## On the biaxial strain in the (0001) plane required for a specified strain normal to the plane in LaSb5O12 (R-3m)

For LaSb5O12 (R-3m), the biaxial strain in the (0001) plane is to be found at which the strain normal to the plane equals 0.90 % within 0.20 %. To this end, a series of calculations is performed in Quantum ESPRESSO with PBEsol. Runs were possible at -2.4, -1.2, +1.2 and +2.4 % only, and the discussion below is confined to these settings.

As a starting point, the calculation at −2.4 % gives 1.75 %. At −1.2 %, the calculation gives 0.85 %. This setting was selected because the preceding value was too high and because a crystal that is stretched in a plane usually gets thinner across it. The result agrees with the target of 0.90 % to within the tolerance, so no further runs are required. An interpolation between the runs places the exact value of 0.90 % at approximately −1.27 %.